Finding the biaxial strain in the (001) plane that sets the strain normal to the plane of Ti3Au (Pm-3n)

This search determines the biaxial strain in the (001) plane that brings the strain normal to the plane of Ti3Au (Pm-3n) to 0.681 % (tolerance 0.100 %). Each run is a PBEsol calculation in VASP. Runs are available only at -2, -1, +1 and +2 %.

At +1 %, the starting point, the result is −0.626 %. Because a crystal that is stretched in a plane usually gets thinner across it, a value that is too low calls for a move toward −1 %. That run gives 0.644 %. The value falls inside the tolerance, and the search ends here.